**Finding the biaxial strain in the (0001) plane at which Ga3InSbN3 (P3m1) reaches a chosen mean nearest-neighbour distance**

This section shows how the biaxial strain in the (0001) plane needed for a mean nearest-neighbour distance of 2.116 Å in Ga3InSbN3 (P3m1) can be found by calculation. We accept a deviation of 0.001 Å and use GFN1-xTB in tblite. Only the settings -1.5, -1, -0.5 and 0 % are available for the calculations.

We begin at 0 % and obtain 2.128 Å. The current value is too high. From physics we expect the following: stretching a crystal usually moves its atoms apart. Following this, we continue with -1 % and obtain 2.120 Å.

If we draw a straight line through the last two runs, it meets the target at roughly -1.50 %. We therefore take the nearest available setting, -1.5 %, and obtain 2.116 Å. This is within the tolerance of the target, so the search ends here after three runs.